### Searching crystals of space group P-6m2 for a target effective hole mass

Goal of this workflow: among 13 crystals of space group P-6m2, find one whose effective hole mass is within 0.050 mₑ of 0.283 mₑ. The candidates are calculated one at a time in the unnamed code at the r2SCAN level. Earlier calculations give the minimum direct gap of all candidates, collected in the following table.

```
candidate  minimum direct gap (eV)
LaScIn2O6                      2.0
LaScO3                         2.4
Sc2AlInO6                      3.3
Sc3InN4                        1.7
GaAlN2                         2.4
Y5GaN6                         1.4
NaBiS2                         2.1
K3Li3Bi2                       0.6
Lu2GaInO6                      2.8
LaLuO3                         2.5
Pb4Se3S                        1.5
Sc5GaN6                        2.0
AuBiS2                         1.8
```

Earlier results for crystals of space group P-6m2 show that those with a larger minimum direct gap mostly have a larger effective hole mass. This guides which candidate to try next.

1. First up is Y5GaN6. The calculation gives an effective hole mass of 0.353 mₑ.
2. That is too high, so we move to a crystal with a smaller minimum direct gap: K3Li3Bi2, at 0.6 eV. It gives 0.319 mₑ.

The result lies within the tolerance, which makes this crystal the answer.